In this exercise we ask at which pressure the volume per atom of SiO2 (P6_222) reaches 13.8 Å³, within 0.1 Å³. We answer it with PBE calculations in GPAW 26.7.0. Only the settings 0, 2.5, 5 and 10 GPa are open to us, so we work with these.

Run one is at 0 GPa and yields 14.2 Å³. So far the result is too high. Here it helps that pressure lowers the volume per atom. Following that, we move to 5 GPa, which gives 13.7 Å³. The result falls within the tolerance, so the search is finished after two runs.